To find the share of Li replaced by Na at which the Poisson's ratio of Li (bcc) comes to 0.355 (within 0.001), I did a series of PBEsol calculations with Quantum ESPRESSO 7.5. Only 0, 25, 75 and 100 % are available as settings for these runs.

Starting at 0 %, the calculation gave 0.358.

After the first result came back too high at an end of the range, the search could only go one way. 75 % was next in line and returned 0.343.

Going by a straight line through the last two points, about 15 % should hit the target. The nearest setting, 25 %, gave 0.354.

With that, the target of 0.355 is met within the tolerance, and the search is done.